The aim was a density of 4.406 g/cm³ for Si3GeSn2 (Imm2), to within 0.005 g/cm³, by adjusting the strain along [010] under uniaxial stress. The calculations used PBEsol in GPAW 26.7.0. Calculations can only be run at the following settings: -2, -1, 0, +1 and +2 %.

At 0 %, the calculation gives 4.381 g/cm³. At this point the result is too low. It is known that stretching a crystal usually lowers its density, so the search moves to -2 %. This gives 4.430 g/cm³. A straight line through the last two runs reaches the target at about -1.0 %. The nearest available setting is -1 %, which gave 4.405 g/cm³. This lies within the tolerance, so the search ends here.